# Screening crystals that contain nickel for a target maximum zone-centre phonon frequency without LO shift

The task is to find, among 8 crystals that contain nickel, a crystal whose maximum zone-centre phonon frequency without LO shift is 345.9 cm⁻¹ within 5.0 cm⁻¹. Each candidate is calculated in turn with SevenNet-l3i5, using SevenNet. For each candidate the mean nearest-neighbour distance has been calculated before, and the values are listed in the table.

| candidate | mean nearest-neighbour distance (Å) |
|---|---|
| Hf4Ni3P8 (P-4m2) | 2.44 |
| VNiP (half-Heusler) | 2.33 |
| VNiSi (half-Heusler) | 2.37 |
| NiAuSn2 (P3m1) | 2.64 |
| CoNiCu (Imm2) | 2.47 |
| NiIrGe2 (Pmn2_1) | 2.43 |
| Ni3Pd2 (C2/m) | 2.52 |
| FeCo2Ni (P4/mmm) | 2.40 |

In earlier results for crystals that contain nickel, those with a larger mean nearest-neighbour distance have mostly had a lower maximum zone-centre phonon frequency without LO shift, so we choose candidates with this in mind.

1. Take CoNiCu first. Its calculated maximum zone-centre phonon frequency without LO shift is 263.1 cm⁻¹.
2. The target has not been reached, and so the next choice is VNiP, with a smaller mean nearest-neighbour distance (2.33 Å). This gives 349.1 cm⁻¹.

With this result we have found the crystal sought, and the search ends.